Crystals with the wurtzite structure: selection by effective hole mass

This section searches 8 crystals with the wurtzite structure for a crystal with an effective hole mass of 0.190 mₑ, allowing a deviation of 0.010 mₑ. Calculations with PBE+D3(BJ) in GPAW are carried out for one candidate after another.

Values of the minimum direct gap for the candidates are known from earlier calculations and are collected below.

```
candidate,minimum direct gap (eV)
CdTe,0.785
GaN,1.716
CdSe,0.632
MgO,3.523
GaAs,0.394
MgTe,2.599
ZnO,0.766
GaP,1.363
```

Earlier results for crystals with the wurtzite structure indicate that the minimum direct gap and the effective hole mass mostly rise together. Candidates with a larger minimum direct gap are therefore expected to have a larger effective hole mass.

1. The first calculation is made for ZnO and yields 0.427 mₑ.
2. Because the last result is too high, the search moves to a crystal with a smaller minimum direct gap, namely GaAs (0.394 eV). The result is 0.074 mₑ.
3. A straight line fitted to the previous two results reaches the target at a minimum direct gap of about 0.516 eV. Of those not yet calculated, CdSe (0.632 eV) comes nearest and yields 0.190 mₑ.

This crystal meets the target of 0.190 mₑ within the tolerance, and the search ends after three runs.